The search concerns 13 crystals of three elements. The aim is to find one with a band gap of 4.9 eV ± 0.2 eV, calculating the candidates one at a time with HSE06@PBE in GPAW. The geometries come from an earlier relaxation with r2SCAN.

The table gives the known mean atomic mass for every candidate.

| candidate | mean atomic mass (u) |
|---|---|
| Zn2HgTe3 (P3m1) | 119.0 |
| TaSN (C2/m) | 75.7 |
| Cs2SnBr6 (Fm-3m) | 96.0 |
| NbRhO4 (I4_1md) | 43.3 |
| KTaO3 (Fd-3m) | 53.6 |
| Al3InSe6 (Cm) | 67.0 |
| Ba2BrN (R-3m) | 92.1 |
| Li2CO3 (P6_3/mmc) | 12.3 |
| Ga4CO4 (Cmc2_1) | 39.4 |
| Ca2ZnAs2 (I4/mmm) | 59.1 |
| Al2SiO5 (P-1) | 20.3 |
| AlGaSe3 (C2/m) | 66.7 |
| BeSiN2 (P3m1) | 16.3 |

For crystals of three elements, earlier results indicate that the band gap is mostly smaller where the mean atomic mass is higher. This serves as a guide.

The search starts with Ca2ZnAs2, which gives 0.9 eV.

This is too low, so a crystal with a lower mean atomic mass is next: Li2CO3, with 12.3 u. It gives 5.9 eV.

By a linear estimate from the last two results, the target corresponds to a mean atomic mass near 21.7 u. Al2SiO5, with 20.3 u, is the closest remaining candidate and gives 7.7 eV.

The result for Al2SiO5 moved away from the target, against the rule of thumb. The mean atomic mass is evidently not all that counts. The search continues. To bring the value down, a candidate with a higher mean atomic mass is taken: KTaO3, at 53.6 u. The result is 4.9 eV.

The target was 4.9 eV. This crystal meets it within the tolerance, so the search stops here.